We require a crystal, from 9 crystals of space group Cmm2, whose minimum direct gap is 2.440 eV (tolerance 0.070 eV). Each candidate is calculated in turn with GPAW at the HSE06@PBE level. Relaxed structures from r2SCAN served as the starting point for these calculations.

The mean atomic mass of each candidate is already known and is listed below.

| candidate | mean atomic mass (u) |
|---|---|
| TaAu3Te2S2 | 136.40 |
| MgZn2CdTe2Se2 | 85.08 |
| Mg2BiSb3O12 | 45.27 |
| Hf2SiGeO8 | 48.81 |
| Mg2Sb3AsO12 | 37.82 |
| Ta2MoO8 | 53.26 |
| Hf2TaIrO8 | 71.51 |
| HfGeSn2O8 | 51.38 |
| ZrGeSn2O8 | 44.11 |

Among crystals of space group Cmm2, a higher mean atomic mass has generally gone with a smaller minimum direct gap in earlier results, and the search is steered accordingly. The first candidate is MgZn2CdTe2Se2, with a minimum direct gap of 1.722 eV. The value falls short of the target. We therefore moved to Ta2MoO8, whose mean atomic mass is lower at 53.26 u, and obtained 3.235 eV. From the last two results, a linear estimate puts the target at a mean atomic mass of roughly 69.98 u. Among those left, Hf2TaIrO8 is nearest with 71.51 u. It yielded 2.621 eV. Outcome: no match found. The guiding rule, taken together with the results so far, places the mean atomic mass of the required crystal between 71.51 u and 85.08 u. No untried candidate lies in that interval. Closest result recorded: Hf2TaIrO8, with 2.621 eV.